Screening crystals that contain nitrogen by Debye temperature

Which of 10 crystals that contain nitrogen has a Debye temperature of 491 K, within 20 K? Candidates are calculated one at a time with PET-OMat-S using UPET 0.3.1. The following values of the volume per atom were calculated earlier. There is one per candidate.

| candidate | structure | volume per atom (Å³) |
|---|---|---|
| GaAlN2 | R3m | 11.20 |
| In6Sb5N | P-4m2 | 32.17 |
| Sc2Ga3InN6 | Pm | 10.95 |
| Sc5ZrN6 | C2/m | 11.61 |
| Ta2WCN2 | Pm | 11.47 |
| ZrV2N3 | P-3m1 | 9.92 |
| NbVN | P3m1 | 12.33 |
| Y2ScGaN4 | P-42m | 15.67 |
| HfTiCrN3 | I4mm | 10.23 |
| TiTa2CrN4 | P3m1 | 12.36 |

For crystals that contain nitrogen, earlier data link volume per atom and Debye temperature in opposite directions. A larger volume per atom mostly comes with a lower Debye temperature. The search follows this link. The first crystal tried is Sc5ZrN6, with a Debye temperature of 837 K. The value is too high. The next crystal, Y2ScGaN4, has a larger volume per atom of 15.67 Å³. The result is 407 K. The linear estimate for the volume per atom is about 14.88 Å³. Of the remaining crystals, TiTa2CrN4 is closest, at 12.36 Å³. The value is 344 K. The result for TiTa2CrN4 moved away from the target, against the rule of thumb. So the volume per atom is not all that counts. The search goes on. Since the result is too low, we choose NbVN, whose volume per atom of 12.33 Å³ is smaller. The calculation gives 509 K. This crystal meets the target. No further candidates were checked.